## Screening crystals that contain niobium for a given formation energy

The formation energy of 11 crystals that contain niobium is calculated one candidate after another with PBE in VASP, until one is within 0.0800 eV/atom of -2.9957 eV/atom. The table lists the mean atomic mass of the candidates, which is already available.

\begin{tabular}{lr}
\hline
candidate & mean atomic mass (u) \\
\hline
Ba2NbBiO6 (Amm2) & 67 \\
Ta2NbN3 (P-62c) & 83 \\
Ta4Nb2CN5 (Pm) & 83 \\
Sr2NbAsO6 (P4/mmm) & 44 \\
NbI4 (P4/mcc) & 120 \\
ZrNbSi4 (F222) & 49 \\
NbMo2 (I4/mmm) & 95 \\
HfNbPb2O6 (Pmm2) & 78 \\
TaNbV2O8 (Immm) & 42 \\
ZrTi2NbO8 (P-1) & 34 \\
Na2TaNbO6 (P4mm) & 42 \\
\hline
\end{tabular}

Among crystals that contain niobium, a higher mean atomic mass has mostly gone together with a higher formation energy in earlier results, and the choice was made accordingly.

The first candidate is Ta4Nb2CN5, with a formation energy of -1.0572 eV/atom.

Too high a value calls for a lower mean atomic mass. The next candidate, ZrTi2NbO8 with 34 u, gives -3.0027 eV/atom.

This crystal is therefore the one that was looked for.